Which of the crystals that contain lithium reaches a given band gap

This part of the data set asks which of 8 crystals that contain lithium has a band gap of 5.2 eV, within 0.1 eV. The band gap is calculated for one candidate at a time with MGGAC in VASP. The crystal structures had been relaxed with HSE06 before these calculations were made. Below, the candidates are listed with their mean atomic mass, which did not need to be calculated for the search.

| candidate | structure | mean atomic mass (u) |
|---|---|---|
| LiAl2AgTe4 | I-4 | 84.9 |
| Li3TaO4 | I-43m | 33.2 |
| Li3NbO4 | I-43m | 22.2 |
| LiAl2AgS4 | I-4 | 37.1 |
| LiAlTe2 | I-42d | 72.3 |
| Li3BiO4 | I-43m | 36.7 |
| LiAlSe2 | I-42d | 48.0 |
| LiAl2AgSe4 | I-4 | 60.6 |

Within crystals that contain lithium, previous results show an opposite trend between the two properties: as the mean atomic mass increases, the band gap mostly decreases. The next candidate is chosen with this in mind. The search starts with LiAlTe2, whose band gap turns out to be 3.3 eV. That is below the target. The next candidate therefore has a lower mean atomic mass: Li3TaO4, at 33.2 u, which gives 5.2 eV. It matches the target of 5.2 eV, so the search ends here.